The volume per atom of GaInCdO4 (Imma) is to be brought to 12.939 Å³, within 0.010 Å³, by adjusting the biaxial strain in the (100) plane. Each setting is calculated with SevenNet-0 using SevenNet. Calculations are available only at the following settings: -2.25, -1.5, -0.75 and 0 %.

The search begins at 0 %, which gives 13.202 Å³. It is known that stretching a crystal usually gives it more volume. With the current value too high, the next run therefore uses -0.75 % and returns 13.111 Å³. A linear estimate based on the last two runs gives about -2.17 %. Taking the nearest available setting, -2.25 %, the result is 12.941 Å³. This value is acceptable, being within the tolerance, and the search concludes with three runs in all.

For reference, the runs described above are tabulated here in the order in which they were performed.

```
strain (%)	volume per atom (Å³)
0	13.202
-0.75	13.111
-2.25	12.941
```